At which biaxial strain in the (001) plane does the volume per atom of In2SeS2 (Cc) reach 22.32 Å³, within 0.05 Å³? Calculations with PBEsol in GPAW 26.7.0 answer this. Calculations are available only at the following settings: -4.5, -3, -1.5 and 0 %.

At 0 %, the starting point, the result is 23.01 Å³. The value so far is too high. Since stretching a crystal usually gives it more volume, the next setting lies on the side that corrects this, and it is −1.5 %. It gives 22.66 Å³. The last two runs, joined by a straight line, point to roughly −3.0 %. At −3 %, the nearest available setting, the result is 22.31 Å³. That is within the tolerance, and the search stops here.

All runs discussed so far are collected in the following table, in the order in which they were carried out.

| strain (%) | volume per atom (Å³) |
|---|---|
| 0 | 23.01 |
| −1.5 | 22.66 |
| −3 | 22.31 |